Determination of the pressure at which PtBi (NiAs type) attains a target Fermi velocity

We searched for the pressure that brought the Fermi velocity of PtBi (NiAs type) to 9.12 ×10⁵ m/s, within 0.01 ×10⁵ m/s, using PBEsol calculations performed with VASP. The grid of settings comprised 0, 1.5, 3 and 4.5 GPa only.

At 0 GPa, the initial calculation yielded 8.98 ×10⁵ m/s.

A value that was too low came from the first run, which used an extreme setting. The remaining settings all lay on one side, so 3 GPa was taken next, with a result of 9.08 ×10⁵ m/s.

The straight line through the previous two runs crossed the target at about 4.2 GPa. At 4.5 GPa, the setting nearest to this, the value was 9.12 ×10⁵ m/s.

The value was within the tolerance, and the search was complete after three runs.

The table below lists the complete set of runs, ordered as they were carried out.

```
pressure (GPa)  mean Fermi velocity (×10⁵ m/s)
0                                         8.98
3                                         9.08
4.5                                       9.12
```